For SiPbC2 (P3m1), I want to know at which share of Si replaced by Ge the bulk modulus equals 122 GPa to within 1 GPa. I run the unnamed code with PBE at a series of settings to find out. My runs are restricted to 0, 33.3, 66.7 and 100 %.

At 33.3 % I get 128 GPa. That is too high, but from one run I cannot yet say which way the setting should change. A second run at 0 % gives 134 GPa. From a straight line through the two most recent points, the target should be near 67 %. Running at 66.7 %, the closest available setting, gives 122 GPa. Since this is within the tolerance, no further runs were needed.